Finding the pressure at which CO2 (rutile) reaches the wanted band gap

The question was what pressure brings the band gap of CO2 (rutile) to 10.588 eV, give or take 0.010 eV. I searched for the answer with G0W0@r2SCAN in VASP. The structures themselves come from an earlier relaxation with HSE06+D3. Runs are possible only at 0, 1, 2 and 4 GPa.

The first calculation was at 0 GPa. It came out at 10.798 eV.

The value from my first run was too high, and that run had used the last setting available in that direction. That left one side only, so I tried 1 GPa and got 10.674 eV.

The last two runs, joined by a straight line, point to about 1.7 GPa. I went with 2 GPa, the closest I could do, which gave 10.594 eV.

This is close enough to 10.588 eV, and the search ended with that run.

The table below collects the runs described above, in the order in which I made them.

| pressure (GPa) | band gap (eV) |
|---|---|
| 0 | 10.798 |
| 1 | 10.674 |
| 2 | 10.594 |